Locating a wanted transverse speed of sound among crystals that contain ruthenium

I ask which of 11 crystals that contain ruthenium has a transverse speed of sound of 3.142 km/s, within 0.050 km/s, and calculate the transverse speed of sound for one candidate at a time with PBEsol in the unnamed plane-wave code.

The mean nearest-neighbour distance of each candidate is known from earlier calculations and is listed below.

```
candidate           mean nearest-neighbour distance (Å)
Ru4Si3Sn (R3)                                     2.435
Ta2RuW (P4/mmm)                                   2.748
Nb2RuC (P6_3/mmc)                                 2.310
CuPtIrRu (P4mm)                                   2.626
Ba2ZrRuO6 (Fm-3m)                                 2.175
AgRu3 (Cu3Au type)                                2.713
Al3NiPtRu (P4mm)                                  2.541
AlRu (CsCl type)                                  2.577
TiAgRuW (P4mm)                                    2.655
Nb2Ru (I4/mmm)                                    2.742
AlRhRuMo (P4mm)                                   2.589
```

In earlier results for crystals that contain ruthenium, crystals with a larger mean nearest-neighbour distance mostly had a lower transverse speed of sound. I rely on this when picking the next candidate.

A first calculation, for Ta2RuW, gives a transverse speed of sound of 2.537 km/s.

The value falls short of the target. Next comes Al3NiPtRu, with a smaller mean nearest-neighbour distance of 2.541 Å, and it gives 3.122 km/s.

This is the crystal I was looking for.